The question is at which pressure the mean nearest-neighbour distance of TeSO6 (R-3) reaches 1.700 Å, within 0.001 Å. Calculations with PBEsol in Quantum ESPRESSO answer it. Calculations are available only at 0, 1.5, 3 and 4.5 GPa, so the answer must be chosen from these settings.

At 0 GPa, the starting point, the result is 1.703 Å.

The value so far is too high. Since pressure usually brings the atoms closer together, the next run uses 3 GPa, which gives 1.697 Å.

A linear estimate from the last two results puts the target at about 1.5 GPa, so the run is made at 1.5 GPa, the closest setting available, and gives 1.700 Å.

This meets the target of 1.700 Å within the tolerance, and no further runs are needed.